Finding the share of Si replaced by Ge that gives SiO2 (P4_12_12) a chosen band gap

At what share of Si replaced by Ge does the band gap of SiO2 (P4_12_12) come to 6.9 eV, within 0.1 eV? I answered this with mBJ calculations in VASP 6.6.1. Prior to the calculations reported here, each structure was relaxed with PBE. For this part of the report, the only settings that could be modelled were 0, 25, 50, 75 and 100 %.

The search began with a run at 25 %, giving 7.4 eV.

Since this is too high and a single run gives no direction, a second run followed at 50 %, giving 6.9 eV. This lies close enough to the target of 6.9 eV, and the search was therefore stopped after two runs.